Finding the pressure at which MnGeO3 (R3c) reaches a given change in volume per atom

The task is to find the pressure that brings the change in volume per atom of MnGeO3 (R3c) to −4.720 %, within 0.200 %. Each run is a calculation with PBEsol+U in VASP. Only the settings 2.5, 5, 7.5 and 10 GPa can be computed. Values between them are not available.

The first run, at 2.5 GPa, gives −1.291 %.

The value from the first run is too high. That run used the outermost setting, so nothing lies further in that direction. We therefore turn to 7.5 GPa, and obtain −3.597 %.

On a linear estimate, the target lies at about 9.9 GPa. The nearest setting we can use is 10 GPa. There the value is −4.642 %.

The result is close enough to −4.720 %. The search is complete after three runs.